Identifying a crystal of specified formation energy among crystals of space group P3m1 that contain carbon

The task is to identify which of 13 crystals of space group P3m1 that contain carbon has a formation energy of 0.32 eV/atom, within 0.08 eV/atom. The formation energy is calculated with r2SCAN in GPAW, one candidate at a time.

The table below lists the volume per atom of the candidates, taken from earlier calculations.

| candidate | volume per atom (Å³) |
|---|---|
| ZrHfCN | 12.3 |
| HfSiC2 | 13.2 |
| SiGe3C2 | 16.7 |
| NbSi3C4 | 11.3 |
| GeSnC | 20.9 |
| GeC | 12.0 |
| TiRuCN | 10.0 |
| GePb4C | 27.3 |
| Nb5MoC3N3 | 10.8 |
| Si3Ge3PbC | 20.7 |
| Ta4GeSnC4 | 15.8 |
| ZrSi5C6 | 11.3 |
| TaSi3C4 | 11.3 |

For crystals of space group P3m1 that contain carbon, earlier results indicate that the formation energy is mostly higher where the volume per atom is larger. This trend is used to choose the next candidate.

Starting with Nb5MoC3N3, one obtains a formation energy of -0.80 eV/atom. Since the result is too low, the search moves to a larger volume per atom. The candidate SiGe3C2, whose volume per atom is 16.7 Å³, gives 1.27 eV/atom. A linear estimate from the two latest results gives a volume per atom of approximately 14.0 Å³. Of the candidates not yet calculated, HfSiC2 lies nearest at 13.2 Å³, and it yields 0.30 eV/atom. The search among the crystals is therefore complete, with this crystal meeting the target of 0.32 eV/atom.